We search for the share of In replaced by Al that sets the linear thermal expansion coefficient at 300 K of InAs (zinc blende) to 5.1 ×10⁻⁶/K within 0.1 ×10⁻⁶/K. Each run uses PBEsol in Quantum ESPRESSO. Calculations are available only at 0, 25, 50, 75 and 100 %.

We begin with 75 %, which gives 4.3 ×10⁻⁶/K. The result lies below the target. A second run at 50 % is needed to find the direction. It yields 4.5 ×10⁻⁶/K. The change moved toward the target but fell short. The next run goes further, to 25 %. This yields 4.8 ×10⁻⁶/K. We are moving in the right direction. The step was too small, so we try 0 %. The result is 5.1 ×10⁻⁶/K. With this result inside the tolerance, the search stops.

The runs described above are collected below in the order performed.

| share replaced (%) | linear thermal expansion at 300 K (×10⁻⁶/K) |
|---|---|
| 75 | 4.3 |
| 50 | 4.5 |
| 25 | 4.8 |
| 0 | 5.1 |